The Fermi velocity of Sb (bcc) was to be brought to 14.73 ×10⁵ m/s, within 0.03 ×10⁵ m/s, by choosing the pressure. Each run used PBEsol in VASP. Runs were possible only at 0, 1, 2 and 4 GPa.

The search started at 0 GPa, which gave 14.56 ×10⁵ m/s. The search opened at an extreme setting. The value there was under the target, so the next run moved inward to 1 GPa, which yielded 14.73 ×10⁵ m/s. This was close enough to 14.73 ×10⁵ m/s to end the search. In total it took two runs.